Tuning the minimum direct gap of AlGaAsP (Pmm2) by varying the biaxial strain in the (100) plane

We look for the biaxial strain in the (100) plane that brings the minimum direct gap of AlGaAsP (Pmm2) to 1.245 eV, with a tolerance of 0.010 eV, using PBEsol calculations in Quantum ESPRESSO. Calculations are possible at 0, +0.75, +1.5 and +2.25 %, but not at any setting in between.

Starting at 0 %, we obtain 1.329 eV. At the extreme setting the value is too high. With no setting further out to try, the search has to continue on the opposite side, and +0.75 % is the next candidate. Its result is 1.314 eV. Not far enough yet, so the next run goes further, to +1.5 %. The result is 1.238 eV. The target of 1.245 eV is met within the tolerance, and the search ends here. By interpolation between the runs, the setting for exactly 1.245 eV is about +1.431 %.